**A target net spin moment per atom among crystals that contain niobium**

One candidate at a time, the net spin moment per atom of 17 crystals that contain niobium is calculated with PBE in GPAW until one comes to 0.44 μB within 0.02 μB. Each structure had first been relaxed with PBEsol. Earlier calculations give the following density of states near the Fermi level for each candidate.

| candidate | structure | DOS within 0.2 eV of the Fermi level (states/eV per atom) |
|---|---|---|
| NbVO4 | Cmmm | 0.548 |
| TiNbPb2O6 | P4/mmm | 0.239 |
| NbVSe4 | Cmmm | 0.722 |
| Li2NbOsO6 | R-3 | 0.428 |
| NbMnSi | P-62m | 0.659 |
| TiNbO4 | P-4m2 | 0.685 |
| Sr2NbRuO6 | C2/m | 0.326 |
| NbFeSn2O6 | P4/mmm | 0.344 |
| NbRuBr2N2 | P-6m2 | 0.567 |
| TiNbAl3Co | Amm2 | 0.734 |
| Sr2NbRuO6 | I4/m | 0.335 |
| Nb2CoCu | P4/mmm | 0.739 |
| Nb2Cr2C3 | I4/mmm | 0.902 |
| NbCrPb | P-62m | 0.823 |
| NbCrN2 | P4/mmm | 0.444 |
| NbCo | CsCl type | 0.765 |
| Nb2MnB2 | P4/mbm | 0.524 |

In crystals that contain niobium, as earlier results show, a larger net spin moment per atom mostly accompanies a higher density of states near the Fermi level. The search uses this as a guide.

1. First comes Li2NbOsO6. Its net spin moment per atom is 0.20 μB.
2. Below target. Next is NbMnSi, whose density of states near the Fermi level is higher, at 0.659 states/eV per atom. It returns 0.21 μB.
3. As the value is below the target, NbCrPb is chosen next for its higher density of states near the Fermi level of 0.823 states/eV per atom. It yields 0.67 μB.
4. A straight line through the last two results puts the target at a density of states near the Fermi level of about 0.741 states/eV per atom. Of those left, Nb2CoCu comes nearest (0.739 states/eV per atom) and gives 0.43 μB.

That matches the target of 0.44 μB within the tolerance, so this is the crystal looked for, found after four runs.